We look for the share of C replaced by H that gives TaNb3C4 (C2/m) a lattice parameter c of 5.444 Å, within 0.001 Å. Each run is a PBEsol calculation in VASP. Runs were possible at a fixed set of settings only. These were 0, 6.25, 12.5 and 25 %.

We start at 12.5 %. The result is 5.431 Å.

The result is below the target. We need a second point to learn the direction. At 0 %, we get 5.447 Å.

The runs at 0 % and 12.5 % bracket the target. The next run is at 6.25 %, between them. The result is 5.444 Å.

This is close enough to the target of 5.444 Å. The search stops after three runs.